**Control of the pressure to set the mean nearest-neighbour distance of Cu5Au5Sn2 (P2)**

Objective: the pressure at which Cu5Au5Sn2 (P2) has a mean nearest-neighbour distance of 2.654 Å, to within 0.003 Å. Method: HSEsol as implemented in the unnamed code. Calculations are available only at the following settings: 0, 2.5, 5, 7.5 and 10 GPa.

The first setting, 0 GPa, yields 2.695 Å.

The current value is too high. Since pressure usually brings the atoms closer together, the next run uses 5 GPa and gives 2.667 Å.

A straight line through the last two runs reaches the target at about 7.3 GPa. The nearest available setting, 7.5 GPa, gives 2.655 Å.

As this is within tolerance of the target value, no further runs are needed.